Picking out one of the crystals that contain cobalt with a given Debye temperature

Here there are 10 crystals that contain cobalt, and the goal is the one whose Debye temperature comes to 328 K, within 4 K. Each candidate is calculated separately with SevenNet-0, using SevenNet.

Here is the volume per atom for each candidate, taken from earlier calculations:

| candidate | structure | volume per atom (Å³) |
|---|---|---|
| ZnCo3C | Pm-3m | 10.5 |
| MgCo7O8 | P3m1 | 12.2 |
| Co3Sn2Te2 | R-3m | 18.7 |
| InFeCo2 | Heusler | 13.3 |
| Co4Se7S | R3 | 16.4 |
| Fe2Co3Cu2Pt7 | P4mm | 13.7 |
| Co4NiSi10 | R-3m | 12.9 |
| ZrMnAlCo | F-43m | 14.3 |
| Co5Ni3Si3Ge5 | Pm | 12.7 |
| TaCoW2 | F-43m | 15.3 |

Earlier results for crystals that contain cobalt show that a larger volume per atom mostly goes with a lower Debye temperature, and we use that to pick the next candidate.

The first candidate is Fe2Co3Cu2Pt7, with a Debye temperature of 273 K. The value is too low. The next choice is therefore MgCo7O8, which has a smaller volume per atom of 12.2 Å³, and its result is 329 K. This is the one we wanted, and the search ends after two runs.